Here's the question: at which pressure does the effective hole mass of MgGeO2 (P4mm) reach 0.848 mₑ, to within 0.050 mₑ? We answer it with GLLB-SC calculations in GPAW. Before any of these calculations, the crystal structures had been relaxed with rev-vdW-DF2, which is another method. The runs available to us cover 0, 1.5, 3 and 6 GPa, and nothing in between.

We start at 0 GPa and get 1.865 mₑ. Look at where we started: an end of the range, and the value was already too high. Only one direction is left, so we go to 3 GPa, which gives 1.205 mₑ. If the change were linear, the target would be at about 4.6 GPa. Nearest to that is 6 GPa, and the run there gives 0.871 mₑ. Here the result is inside the tolerance, and the search is done after three runs.